This memo records a search for the number of layers at which AsI3 (P-31m) has an electron affinity of 4.067 eV, within 0.008 eV, using PBE+D3(BJ) in GPAW. The accessible settings are limited to 1, 2, 3 and 4 layers.

A first calculation at 3 layers returns 4.047 eV.

With the value too low and no direction yet known, the next setting is 4 layers. Result: 4.068 eV.

The target of 4.067 eV is met within tolerance, and the search stops here.